The aim is to find which of 13 films with (010) faces has an ionisation energy of 7.0 eV, within 0.1 eV. The ionisation energy is calculated for one candidate at a time with PBEsol in SIESTA. The calculations use geometries relaxed earlier with r2SCAN. The band gap of each candidate is known from earlier calculations and is listed below.

| candidate | crystal structure | film | band gap (eV) |
|---|---|---|---|
| ZnPbO2(010) | P2_1/m | 5.5 Å | 2.5 |
| ScInN2(010) | Pmc2_1 | 6.1 Å | 1.3 |
| Zn2CdHg2Te5(010) | Imm2 | 8.9 Å | 1.2 |
| TaAsO(010) | P2_1/c | 5.6 Å | 0.2 |
| HfO2(010) | Pca2_1 | 15.0 Å | 3.7 |
| Nb2O5(010) | Pmmn | 19.3 Å | 1.1 |
| Na2HfZnO4(010) | C2/m | 4.7 Å | 1.2 |
| AlGa2As3(010) | Cmc2_1 | 3.5 Å | 2.2 |
| ZrSiGe2O8(010) | Cmmm | 9.6 Å | 1.7 |
| SiO2(010) | Cc | 4.4 Å | 5.7 |
| AlGa2As2P(010) | Cm | 4.0 Å | 1.9 |
| Cu2GeS3(010) | Imm2 | 5.5 Å | 0.1 |
| TaVO5(010) | P2_1/m | 5.6 Å | 2.0 |

For films with (010) faces, earlier results link a larger band gap with a higher ionisation energy in most cases. Candidates are picked on that basis.

For the first candidate, AlGa2As2P(010), the ionisation energy comes out as 5.5 eV. Below target. Next is HfO2(010), chosen for its larger band gap (3.7 eV), with the result 7.0 eV. After two runs, HfO2(010) gives 7.0 eV and meets the target.